Calculations with PBE, run in GPAW, are used to find the strain along [0001] under uniaxial stress at which TiTaSi2C4 (P3m1) has a density of 5.58 g/cm³ to within 0.01 g/cm³. Calculations are restricted to -1.5, 0, +1.5 and +3 %, with no values in between.

The first run, at +1.5 %, gives 5.62 g/cm³. Current value: too high. As stretching a crystal usually lowers its density, the search turns to +3 %, which returns 5.57 g/cm³. That meets the target of 5.58 g/cm³ within the tolerance, and the search stops after two runs. For exactly 5.58 g/cm³, interpolation between the runs gives a setting of about +2.70 %.